For 12 crystals that contain nitrogen, a band gap of 0.764 eV is sought, within 0.100 eV. One candidate at a time is calculated, using PBE+D3 in CP2K.

The mean atomic mass is already known for each candidate. It is listed below.

| candidate | structure | mean atomic mass (u) |
|---|---|---|
| ZnSiN2 | R3m | 30.4 |
| Ga2BiN3 | Imm2 | 65.1 |
| AlGaSbN | Pmm2 | 58.1 |
| Al2B2AsN3 | Pmm2 | 24.1 |
| AlGaPN | P3m1 | 35.4 |
| InN | rock salt | 64.4 |
| Ge2N2O | Imm2 | 37.9 |
| ZnSiN2 | P-6m2 | 30.4 |
| MgSiN2 | I-42d | 20.1 |
| MgGeSn2N4 | C2 | 48.8 |
| MgGeN2 | Pna2_1 | 31.2 |
| MgAl2N2 | R-3m | 21.3 |

Among crystals that contain nitrogen, a higher mean atomic mass has mostly been found together with a smaller band gap. The choice of candidates is guided by this. The search begins with AlGaSbN. It gives 0.000 eV. Too low a value is found. Next comes MgGeSn2N4, whose mean atomic mass is lower, at 48.8 u. The result is 0.832 eV. This is the crystal that was looked for, and the search ends.